Calculations with PET-OMat-S (UPET 0.3.1) were used to establish which biaxial strain in the (0001) plane brings the density of Si3Ge (R3m) to 3.19 g/cm³, with a tolerance of 0.01 g/cm³. Runs are restricted to -2, -1, 0, +1 and +2 %.

The first run, at 0 %, gives 3.08 g/cm³.

It is known that stretching a crystal usually lowers its density. With the current value too low, −2 % is chosen next and yields 3.18 g/cm³. Since this is within the tolerance, no further runs are needed, and the search is complete after two runs.